Screening crystals that contain lead by maximum zone-centre phonon frequency without LO shift

The question: which of 12 crystals that contain lead has a maximum zone-centre phonon frequency without LO shift of 344 cm⁻¹, within 20 cm⁻¹? The maximum zone-centre phonon frequency without LO shift is calculated with PET-OMat-S in UPET 0.3.1, for one candidate at a time. From earlier calculations we have the volume per atom of all candidates. The table lists them.

```
candidate    structure  volume per atom (Å³)
Ti2Pb3S7        I4/mmm                 22.88
TiSnPb3C3         P3m1                 20.36
Ba2PbO4         I4/mmm                 18.46
Al7Pb           P4/mmm                 18.88
HgPt10Si2Pb       Pmmm                 16.64
SrRu2PbO6        Fm-3m                 12.62
GePbI4            C2/m                 39.40
Si4Ge5Pb            Cm                 23.83
Cd2SnPb2Te5        R3m                 32.23
Ca6PbBiN2        Fm-3m                 23.84
PbBi         rock salt                 34.51
IrRuGePb          P4mm                 17.00
```

Earlier work on crystals that contain lead helps here. In those crystals, the maximum zone-centre phonon frequency without LO shift mostly falls as the volume per atom rises. So we pick candidates accordingly. Our first choice is Al7Pb. The calculation gives 281 cm⁻¹. The value falls short. We choose HgPt10Si2Pb next, since its volume per atom, 16.64 Å³, is smaller. It gives 353 cm⁻¹. That matches 344 cm⁻¹. The search ends after two runs.